**Setting the biaxial strain in the (001) plane to match a wanted mean nearest-neighbour distance for LaIrSi3 (I4mm)**

The question here is at which biaxial strain in the (001) plane the mean nearest-neighbour distance of LaIrSi3 (I4mm) reaches 2.5330 Å, within 0.0010 Å. We answer it with r2SCAN calculations in VASP 6.6.1. The settings available for a run are -3, -2, -1 and 0 %, and nothing in between.

The first run, at −3 %, gives 2.5127 Å. The result so far is too low. Since stretching a crystal usually moves its atoms apart, the next run moves to −1 %, which gives 2.5325 Å. The result falls within the tolerance, which completes the search.